Selecting crystals that contain platinum by their elastic constant C13

Among 10 crystals that contain platinum, we searched for one with an elastic constant C13 of 57.66 GPa to within 1.00 GPa. Each candidate was calculated in turn with LDA as implemented in SIESTA 5.4.2.

The table below lists the formation energy of each candidate, taken from earlier calculations.

```
candidate	structure	formation energy (eV/atom)
PtSe2	CdI2 type	-0.3657
Pt2NCl	P-4m2	-0.0125
PtS2	P6_3mc	-0.5386
PtSeS	P3m1	-0.4632
PtTeSe	P3m1	-0.3113
PtSn2S6	P-3m1	-0.5347
PtSnS4	P-3m1	-0.6435
PtTe2	CdI2 type	-0.3239
PtMoTe4	P-6m2	-0.0675
NiPtTe2	R3m	-0.1076
```

Earlier results for crystals that contain platinum show that those with a higher formation energy mostly have a higher elastic constant C13. This trend guides the choice of candidates. The first calculation, for PtTe2, gave 50.17 GPa. The value was too low. The next candidate, PtTeSe, has a higher formation energy of -0.3113 eV/atom, and it gave 58.16 GPa. It is therefore the crystal that was looked for. The search required two runs.